Finding the pressure that gives LuTaO4 (P-4m2) the required change in volume per atom

To find the pressure that gives LuTaO4 (P-4m2) a change in volume per atom of -4.944 % (within 0.300 %), we ran a series of PBE calculations in GPAW. Keep in mind that the calculations are available at 5, 10, 15 and 20 GPa and at no other settings.

We start at 20 GPa. This gives -8.811 %.
Starting from an extreme setting, the first result was too low. Settings on that side are exhausted by definition, so we move inward to 15 GPa. The result there is -7.026 %.
A straight line through the last two runs reaches the target at about 9.2 GPa. The nearest available setting is 10 GPa, which gives -5.018 %.
This is acceptably close to the target of -4.944 %, so the search is complete.